### Biaxial strain in the (001) plane needed for a given density in CaCu2O4 (I4_1/a)

At which biaxial strain in the (001) plane does CaCu2O4 (I4_1/a) reach a density of 5.095 g/cm³, within 0.020 g/cm³? Runs with r2SCAN in VASP answer this. The grid of settings is fixed at -4.5, -3, -1.5 and 0 %, so every run has to use one of these.

Starting at 0 %: 4.984 g/cm³. As stretching a crystal usually lowers its density, a value that is too low calls for a step toward −3 %. That run gives 5.215 g/cm³. Straight-line estimate: −1.4 %. Next run at −1.5 %, the nearest available, returns 5.097 g/cm³. The target is met within tolerance after three runs. No further runs.